**Searching point defects in crystals that contain indium for a crystal of given maximum gap near the Fermi level**

Goal: find, among 9 point defects in crystals that contain indium, one with a maximum gap near the Fermi level of 0.50 eV (±0.07 eV). Each candidate is calculated in turn with PBEsol in the unnamed code. Here are the candidates with their distance to the site's neighbours, taken from earlier calculations:

| candidate | crystal structure | defect | mean distance to neighbours (Å) |
|---|---|---|---|
| AlGa4InAs6 | Cm | Ge-doped, cell of 36 atoms | 2.45 |
| In2Bi2Sb2Te9 | – | Sn-doped, sheet, cell of 30 atoms | 3.05 |
| YAl2InN4 | P-42m | 12.5% C | 2.11 |
| Al2GaInP4 | R3m | Pb-doped, cell of 32 atoms | 2.64 |
| MgAlInO4 | R3m | Ge-doped, cell of 28 atoms | 1.91 |
| In4CuAg3Te8 | P-4 | Zr-doped, cell of 32 atoms | 2.78 |
| GaInO3 | Cm | Hg-doped, cell of 30 atoms | 2.27 |
| AlGa2In2P5 | Cm | Se-doped, cell of 30 atoms | 2.56 |
| Sc3Zn2InO8 | Cm | Ti-doped, cell of 28 atoms | 1.91 |

Among point defects in crystals that contain indium, those with a larger distance to the site's neighbours have mostly had a smaller maximum gap near the Fermi level in earlier results. That guides which candidate to try.

I started with Ge-doped AlGa4InAs6. Its maximum gap near the Fermi level comes out as 0.33 eV. Fell short. Next, Hg-doped GaInO3, whose distance to the site's neighbours is smaller at 2.27 Å, gives 0.52 eV. So this one matches 0.50 eV, and the search ends here.